The mean nearest-neighbour distance of SiO2 (rutile) was calculated with LAMMPS at the BKS level for several values of the shear strain between [110] and [001], until a value of 1.751 Å was reached within 0.001 Å. The search is limited to the values 0, +0.75, +1.5 and +2.25 %, at which calculations can be performed.

At +2.25 %, a value of 1.744 Å was obtained. The first run was performed at an end of the range of settings and fell short of the target. The remaining candidates therefore lay on one side only, and the calculation was repeated with +0.75 %, giving 1.751 Å. Agreement within the tolerance was thereby reached after two runs, and the search was ended.